Calculations with LDA in Quantum ESPRESSO 7.5 are used to identify which of 14 crystals of space group R3 has a band gap of 2.868 eV, to within 0.100 eV. They are done one candidate at a time. Before the present calculations, all structures were relaxed with PBE.

Each candidate's mean atomic mass is available beforehand and is shown in the table.

| candidate | mean atomic mass (u) |
|---|---|
| CoIrW3Mo3 | 136.32 |
| Ga3In3WO12 | 48.92 |
| NaLiNbPS6 | 34.62 |
| MgCdPb2O6 | 64.71 |
| Co4Si3Ge | 49.08 |
| Na3TaH6O7 | 21.64 |
| TaNbH2O6 | 37.19 |
| Al5InN6 | 27.81 |
| AlGa3O6 | 33.21 |
| Ni3Si4Ge | 45.13 |
| Ni3PdSi4 | 49.35 |
| CoNi3Si4 | 43.42 |
| NiAuSn2 | 123.27 |
| KLiTa2O6 | 50.39 |

For crystals of space group R3, earlier results indicate that a higher mean atomic mass mostly goes with a smaller band gap, and the choice of candidates is guided by this. Starting with KLiTa2O6, the band gap is found to be 2.577 eV. Too low. We move to a lower mean atomic mass and take CoNi3Si4, whose mean atomic mass is 43.42 u. The result is 0.000 eV. For CoNi3Si4, the value moved away from the target, contrary to the rule of thumb. Evidently the mean atomic mass does not decide the outcome alone, and the search goes on. Since the value lies below the target, Na3TaH6O7 follows, with its lower mean atomic mass of 21.64 u. It yields 4.084 eV. A straight line through the last two results puts the target at a mean atomic mass of about 28.12 u. Of the remaining candidates, Al5InN6 comes nearest (27.81 u), and it gives 2.801 eV. Since this is within the tolerance, this crystal is the one that was looked for.